CuWO4 (P-1): the pressure needed for a target lattice parameter c

Target: a lattice parameter c of 5.59 Å, within 0.01 Å, for CuWO4 (P-1). Setting varied: pressure. Method: PBEsol in VASP. The accessible settings are limited to 0, 1.5, 3 and 6 GPa.

At 0 GPa, the first run yields 5.87 Å. So far the result is too high. Because pressure usually shortens the lattice parameters, the search moves to 3 GPa. The result there is 5.75 Å.

A straight line through the two latest results meets the target near 7.0 GPa, so the next run uses 6 GPa and gives 5.59 Å. The target is reached at 6 GPa with 5.59 Å, after three runs in total.